## Screening crystals that contain nitrogen by minimum direct gap

The question is which of 11 crystals that contain nitrogen has a minimum direct gap of 1.109 eV, within 0.100 eV. The minimum direct gap is calculated with vdW-DF-C09 in SIESTA 5.4.2, one candidate at a time. Below is the volume per atom of each candidate, taken from earlier calculations.

```
candidate         volume per atom (Å³)
AlN (P-6m2)                       11.3
BN (P-6m2)                         8.4
LiH2N (Fddd)                       7.7
LiH2N (P4_2/ncm)                   7.1
CdN2 (Pna2_1)                     12.0
Sr2ZrHfN4 (C2/m)                  14.2
LiSiNO (Pca2_1)                    9.9
ZnSiN2 (R3m)                      10.6
Ta3NbN4O4 (Cm)                    13.5
ZrNCl (R-3m)                      17.0
Ga5InN6 (Cm)                      12.3
```

For crystals that contain nitrogen, earlier results show a smaller minimum direct gap mostly in those with a larger volume per atom. The search follows this.

The search begins with AlN, whose minimum direct gap is 1.445 eV.

That is too high, so the next candidate has a larger volume per atom: CdN2, at 12.0 Å³. It gives 1.106 eV.

This crystal is the one being sought, so the search ends after two runs.